We look for the strain along [001] under uniaxial stress at which TaNi3 (Pmmn) has a density of 12.528 g/cm³, within 0.008 g/cm³, and run PBEsol calculations in VASP 6.6.1 to find it. The data set contains runs at -3.6, -2.4, -1.2 and 0 % only.

Starting at 0 %, the calculation gives 12.472 g/cm³. So far the result is too low. Because stretching a crystal usually lowers its density, the next run uses -1.2 % and obtains 12.527 g/cm³. With this result inside the tolerance, the search is complete.